Target density among crystals of two elements

The 13 crystals of two elements are searched for a density of 14.8 g/cm³, within 0.3 g/cm³, by calculating one candidate at a time with PBE in VASP. Already known for all candidates is the mean atomic mass:

```
candidate  structure  mean atomic mass (u)
MgO             Pmm2                  20.2
MgS           I4/mcm                  28.2
TaIn4          Im-3m                 128.0
CsMg3         P4/mmm                  51.5
CsMg3           Pmm2                  51.5
Ga2S5          P-3m1                  42.8
Ta4Ge           I4/m                 159.3
Hf2H5           P4mm                  51.7
Bi2S3          P-6m2                 102.8
Rb4O           I-43m                  71.6
TiSi5          P-6m2                  31.4
In4S3          P-43m                  79.4
Rh2I          P6/mmm                 110.9
```

Earlier results for crystals of two elements show that a higher mean atomic mass mostly goes with a higher density. This guides the choice among the candidates.

Starting with CsMg3 (P4/mmm) gives 2.3 g/cm³. Too low. Next is Ta4Ge, whose mean atomic mass is higher at 159.3 u, giving 14.8 g/cm³. This crystal meets the target 14.8 g/cm³ within the tolerance and ends the search after two runs.